**Which of the films that contain gold has the wanted electron affinity**

Which of 13 films that contain gold has an electron affinity of 5.061 eV, within 0.100 eV? The electron affinity is calculated with PBEsol in Quantum ESPRESSO, one candidate at a time.

From earlier calculations we know the mean nearest-neighbour distance of each candidate. These values are collected below.

| candidate | crystal structure | film | mean nearest-neighbour distance (Å) |
|---|---|---|---|
| RbAuO(110) | I4/mmm | 20.9 Å | 2.2828 |
| RbAuTe(001) | Pmma | 7.2 Å | 2.9523 |
| AuBiO3(010) | Ama2 | 6.6 Å | 2.0078 |
| In2CuAuO4(010) | C2/m | 6.6 Å | 1.9716 |
| GaAuO3(010) | Cc | 18.8 Å | 1.9240 |
| InAuTe2(11-20) | R3m | 6.8 Å | 2.7113 |
| YAuPb(110) | half-Heusler | 4.8 Å | 2.8135 |
| InAuCl2(001) | – | 9 Å, Au at the surface | 2.4173 |
| RbAuO2(100) | Cmcm | 4.7 Å | 2.1666 |
| Ca2AuN(110) | Cmcm | 3.4 Å | 2.2976 |
| ScAuO2(10-10) | P6_3/mmc | 13.9 Å | 2.0339 |
| Cu3AuO2(0001) | R-3m | 5.8 Å | 1.9001 |
| Au2O3(010) | Fdd2 | 6.4 Å | 1.9648 |

The choice is guided by earlier results for films that contain gold, in which a larger mean nearest-neighbour distance mostly comes with a smaller electron affinity.

The search starts with InAuCl2(001), which gives 3.807 eV. The value falls short of the target, which points to a crystal with a smaller mean nearest-neighbour distance. RbAuO2(100) has 2.1666 Å, and its calculation gives 1.658 eV. With RbAuO2(100), the value moved away from the target instead of towards it. This shows that the mean nearest-neighbour distance does not settle the matter alone, and the search continues. To bring the value up, we pick a crystal whose mean nearest-neighbour distance is smaller: Cu3AuO2(0001), at 1.9001 Å. The result is 5.120 eV. Since this result lies within the tolerance, this crystal is the one sought.